We look for the thickness of a film with (110) faces that brings the mean nearest-neighbour distance of InSb (zinc blende) to 2.8283 Å, allowing a tolerance of 0.0009 Å. The calculations use r2SCAN in the unnamed plane-wave code. Since calculations could be done at 4.6, 9.1, 13.7 and 18.2 Å only, the question must be answered among these values.

We begin at 4.6 Å and obtain 2.7908 Å. Starting from the end of the range gave a value that was too low. That leaves settings on one side only. With 13.7 Å the result is 2.8256 Å. We are closer but not there yet. Going further, to 18.2 Å, yields 2.8278 Å. That is close enough to 2.8283 Å, and the search stops after three runs.